## Choosing among chlorine-doped crystals by change in volume per atom

The task is to find, among 16 chlorine-doped crystals, a crystal whose change in volume per atom is 2.168 %. A deviation of 0.200 % is allowed. The calculations use PBE in the unnamed code, one crystal after another.

Each candidate's distance to the site's neighbours is known from earlier calculations and is shown in the table.

| candidate | crystal structure | defect | mean distance to neighbours (Å) |
|---|---|---|---|
| Ti3WO8 | Cmmm | Cl-doped, cell of 24 atoms | 2.4231 |
| YTaO4 | P2/c | Cl-doped, cell of 24 atoms | 2.5692 |
| HfWO4 | Pc | Cl-doped, cell of 24 atoms | 2.5127 |
| Cd8TeSe3S4 | Pm | Cl-doped, cell of 32 atoms | 2.8582 |
| AgHF2 | R-3m | Cl-doped, cell of 32 atoms | 1.8019 |
| CdTe | wurtzite | Cl-doped, cell of 36 atoms | 2.9095 |
| Nb2CN | Imm2 | Cl-doped, cell of 32 atoms | 2.3996 |
| SnSe2 | I-42d | Cl-doped, cell of 30 atoms | 2.7272 |
| Hf2W2C3 | R-3m | Cl-doped, cell of 28 atoms | 2.5410 |
| MgZn3O4 | P3m1 | Cl-doped, cell of 32 atoms | 2.4315 |
| Ga2S3 | Cc | Cl-doped, cell of 30 atoms | 2.3745 |
| Cr4AlCuTe8 | F-43m | Cl-doped, cell of 28 atoms | 2.9438 |
| Ba2ScTaO6 | P4/mmm | Cl-doped, cell of 40 atoms | 2.4593 |
| ScGa2InSe6 | P-3m1 | Cl-doped, cell of 30 atoms | 2.5970 |
| NaLaSeO | R3m | Cl-doped, cell of 52 atoms | 2.9509 |
| Ga13Ge2 | R-3m | Cl-doped, cell of 30 atoms | 2.4278 |

Earlier results for chlorine-doped crystals show that those with a larger distance to the site's neighbours mostly have a smaller change in volume per atom. We use this to choose the next candidate. The first candidate is Cl-doped YTaO4. Its change in volume per atom comes out as 9.583 %. The value exceeds the target. Next is Cl-doped NaLaSeO, with a larger distance to the site's neighbours, namely 2.9509 Å. The calculation gives 1.208 %. Fit a straight line to the last two results. The target then lies at a distance to the site's neighbours of roughly 2.9071 Å. So we take Cl-doped CdTe, whose distance to the site's neighbours is 2.9095 Å. It gives 0.325 %. The value for Cl-doped CdTe went away from the target. The distance to the site's neighbours is clearly not the only factor. The search continues. We are too low. A crystal with a smaller distance to the site's neighbours should help. Cl-doped SnSe2 has 2.7272 Å and gives 2.169 %. This crystal is the one we were looking for.